# Screening crystals that contain aluminium by formation energy: a guide for beginners

Our question is which of 13 crystals that contain aluminium has a formation energy of -0.873 eV/atom, allowing a tolerance of 0.030 eV/atom. We calculate the formation energy with PET-OMat-S in UPET 0.3.1, one candidate after another. The mean nearest-neighbour distance of each candidate is already known from earlier calculations, and the table below lists it.

```
candidate           mean nearest-neighbour distance (Å)
TiNbAl2Ru (I4mm)                                  2.674
Al2GaSb2As (Imm2)                                 2.563
Al3InN4 (P6_3mc)                                  1.940
Al5Co2Ru3 (Cmmm)                                  2.512
Al2CoRh (C2/m)                                    2.518
Al4PN3 (Pm)                                       1.957
TiAl2GaAs4 (P-4m2)                                2.491
Li4Al2Ga4GeSn (Cm)                                2.658
SrAl2 (P6/mmm)                                    2.932
Sc3AlInN5 (C2/m)                                  2.176
Al6SbAs4P (Cm)                                    2.461
Y2Al4GaInN8 (C2/m)                                2.121
Al4SbAs3 (Amm2)                                   2.510
```

We can let earlier results guide the search. Among crystals that contain aluminium, those with a larger mean nearest-neighbour distance have mostly also shown a higher formation energy.

For SrAl2, the first candidate, the result is -0.218 eV/atom.

To bring the value down toward the target, we pick a crystal with a smaller mean nearest-neighbour distance, namely Al6SbAs4P with 2.461 Å. It yields -0.430 eV/atom.

The result is too high. Following our rule, we turn to Y2Al4GaInN8, which has a smaller mean nearest-neighbour distance of 2.121 Å, and obtain -0.882 eV/atom.

So this is the crystal we were looking for, with a result close enough to -0.873 eV/atom. The search took three runs.